**Search over biaxial strain in the (001) plane for a wanted volume per atom of Ba2ZrSnO6 (Fm-3m)**

Using UPET with PET-OMat-S, the search determines the biaxial strain in the (001) plane at which the volume per atom of Ba2ZrSnO6 (Fm-3m) equals 14.7 Å³, within a tolerance of 0.1 Å³. Runs are possible only at the following settings: -1, 0, +1 and +2 %.

The first run, at +1 %, gives 15.1 Å³. The latest result is too high. The next setting is taken from the side indicated by the fact that stretching a crystal usually gives it more volume, so the search proceeds to 0 %, where the value is 14.9 Å³.

From the last two points, a linear estimate places the target at roughly −1.0 %. The run at −1 %, the closest setting on offer, returns 14.7 Å³. With this, the target of 14.7 Å³ is met within the tolerance, and no further runs are needed.